In search of the right biaxial strain in the (0001) plane: the minimum direct gap of CrSi2 (P6_422)

For CrSi2 (P6_422), I searched for the biaxial strain in the (0001) plane that sets its minimum direct gap to 0.60 eV, within 0.01 eV, using PBE in Elk 10.4.9. The settings available to me were limited to -2.25, -1.5, -0.75 and 0 %.

I began with 0 %, which gives 0.52 eV. Because I had started at an extreme setting and fallen short, there was only one direction left to go. I moved to -0.75 % and obtained 0.56 eV. By a straight line through the last two points, the target should lie around -1.50 %. At -1.5 %, the nearest setting, the result is 0.60 eV. So -1.5 % does it, giving 0.60 eV. The search needed three runs.

Laid out in one place, and in the order in which they were made, the runs look like this.

```
strain (%)	minimum direct gap (eV)
0	0.52
-0.75	0.56
-1.5	0.60
```